The aim is to find the pressure at which CaO (rock salt) has a minimum direct gap of 4.523 eV (tolerance 0.005 eV). Calculations were run with r2SCAN in VASP 6.6.1. The available settings are limited to 0, 4, 8 and 16 GPa.

The first run, at 0 GPa, gives 4.563 eV. The first run used a setting at one end of the available range, and its value was too high. Only settings on one side therefore remain, and the next is 4 GPa, which gives 4.544 eV. From a linear estimate the target should lie at roughly 8.4 GPa. The run is made at 8 GPa, the closest available setting, and returns 4.521 eV. The result falls within the tolerance, which completes the search.